Finding the biaxial strain in its plane that gives ZrVTe2Se2 (single layer) a chosen film height

The task: find the biaxial strain in its plane at which ZrVTe2Se2 (single layer) has a film height of 3.392 Å, within 0.005 Å. We calculate with PBEsol in GPAW. Here the calculation accepts only a few settings, namely 0, +0.8, +1.6 and +2.4 %.

We start with 0 % and obtain 3.450 Å.

Our first choice is the setting at one end of the range, and the result is too high. Only one side is left to search. We continue with +1.6 %, which gives 3.389 Å.

This result meets the target within the tolerance, and the search ends.